### Finding the strain along [110] under uniaxial stress that gives BaSn2PbO6 (P4/mmm) a wanted band gap

At which strain along [110] under uniaxial stress does the band gap of BaSn2PbO6 (P4/mmm) reach 2.41 eV, within 0.01 eV? This is answered with HSE06@PBE calculations in GPAW. These values rest on structures relaxed earlier with PBE. Only the following settings can be run: -3, -2, -1 and 0 %.

We start at -2 % and obtain 2.45 eV.

That is higher than wanted, but from one run the direction is unclear. A run at -1 % gives 2.41 eV.

The run at -1 % gives 2.41 eV, close enough to 2.41 eV. The search is finished after two runs.